**Pressure needed for a given mean nearest-neighbour distance in InP (zinc blende)**

At which pressure does the mean nearest-neighbour distance of InP (zinc blende) reach 2.521 Å, within 0.002 Å? Calculations with PBEsol in Quantum ESPRESSO answer this. We can run at 0, 1, 2 and 3 GPa. No other settings are possible.

First run: at 1 GPa, the value is 2.531 Å.

The value so far is too high. We know that pressure usually brings the atoms closer together. This points to 3 GPa as the next setting. It gives 2.509 Å.

A straight line through the last two runs reaches the target at about 1.9 GPa. The nearest available setting is 2 GPa. It gives 2.520 Å.

This result meets the target. The search stops after three runs.